The runs below search for the biaxial strain in the (001) plane that gives PdPb2 (I4/mcm) a density of 12.35 g/cm³, allowing 0.01 g/cm³ either way. They were done with optB86b-vdW in VASP 6.6.1. The data set contains runs for -1, -0.5, 0, +0.5 and +1 %, and for no other settings.

The search starts at 0 %, where the result is 12.29 g/cm³. At this point the value is too low. The search continues on the side given by the fact that stretching a crystal usually lowers its density, which leads to -0.5 % and a result of 12.35 g/cm³. This is within the tolerance, so the search ends at -0.5 % with 12.35 g/cm³, after two runs in total.